We determine, through calculations with PBEsol in the unnamed code, the biaxial strain in the (001) plane at which the density of LaMnZn2 (P4/mmm) equals 7.42 g/cm³ within 0.01 g/cm³. Only the settings -2.25, -1.5, -0.75 and 0 % were available for the calculations, and any answer must be drawn from them.

Starting at 0 %, the calculation returns 7.36 g/cm³. The value so far was too low. Because stretching a crystal usually lowers its density, the next run used -1.5 %, which gave 7.48 g/cm³.

A straight line through the last two runs reaches the target at about -0.75 %. The nearest available setting is -0.75 %, which gives 7.42 g/cm³. This lies within the tolerance, so the search ends here.